The search covers 10 crystals of space group Fd-3m, of which one with an elastic constant C12 of 99.1 GPa, to within 4.0 GPa, is required. Each candidate is calculated individually with PBEsol in the unnamed code. The formation energy of each candidate is known from earlier calculations and is listed below.

```
candidate,formation energy (eV/atom)
Lu2Ti2O7,-3.37
Ni3S4,-0.49
Si2Sb2O7,-1.91
In3Te4,-0.20
Lu2Sn2O7,-2.61
LiZn,-0.20
CsIn,-0.02
Lu2Hf2O7,-3.51
Lu2Zr2O7,-3.47
Mn2Sb2O7,-1.46
```

The choice is guided by a trend in earlier results for crystals of space group Fd-3m: those with a higher formation energy mostly show a lower elastic constant C12.

For LiZn, the first candidate, the calculation yields 39.3 GPa.

The result lies below the target. A candidate with a lower formation energy is therefore selected, namely Si2Sb2O7, at -1.91 eV/atom, and its calculation yields 153.5 GPa.

On a linear estimate, the target should be met at a formation energy near -1.10 eV/atom. Mn2Sb2O7, with a formation energy of -1.46 eV/atom, is the nearest of the remaining crystals and gives 134.0 GPa.

A linear estimate from the last two results suggests a formation energy of roughly -0.65 eV/atom. Among the candidates left, Ni3S4 (-0.49 eV/atom) is nearest, and its calculation yields 100.8 GPa.

This identifies the crystal sought, and the search concludes after four runs.